## What pressure gives Bi2S2O (P4/nmm) the minimum direct gap we are after

To find the pressure at which Bi2S2O (P4/nmm) has a minimum direct gap of 1.188 eV (within 0.007 eV), I did a series of HSE06+D3 runs with VASP 6.6.1. The calculations can only be run at 0, 2, 4 and 8 GPa.

Starting at 0 GPa, I obtained 1.277 eV.

The first run used a setting at one end of the range, and its result was too high. That leaves only the settings on one side, so I tried 4 GPa next, which gave 1.191 eV.

That falls within the tolerance, so no further runs were needed.